Picking one of the crystals that contain carbon by its elastic constant C11

Among 8 crystals that contain carbon, I looked for one with an elastic constant C11 of 162.12 GPa to within 8.00 GPa. The calculations were done with PET-OMAD-S in UPET, one candidate at a time.

We already have the volume per atom of each candidate from earlier calculations. I have listed them here:

```
candidate,structure,volume per atom (Å³)
Si14GeC,P-42m,18.7
TiC,zinc blende,12.9
AlMo3C2,P6_3/mmc,12.1
Hf2NbC3,I4/mmm,11.8
ZrWC,P3m1,14.1
Si7C,P3m1,17.4
ZrSi5C6,R3,11.2
BaAl2C2,P-3m1,15.1
```

For crystals that contain carbon, earlier results suggest that the volume per atom and the elastic constant C11 mostly move in opposite directions: a larger volume per atom tends to mean a lower elastic constant C11. I chose the candidates with this in mind.

First came ZrSi5C6. Its elastic constant C11 came out at 363.08 GPa. Since the result is above the target, I moved to a larger volume per atom and took BaAl2C2 (15.1 Å³), which gave 200.69 GPa. The result lies above the target. The next candidate was Si7C, with a larger volume per atom of 17.4 Å³, and it gave 162.86 GPa. That matches the target of 162.12 GPa within the tolerance, so this is the crystal I was looking for. It took three runs to find it.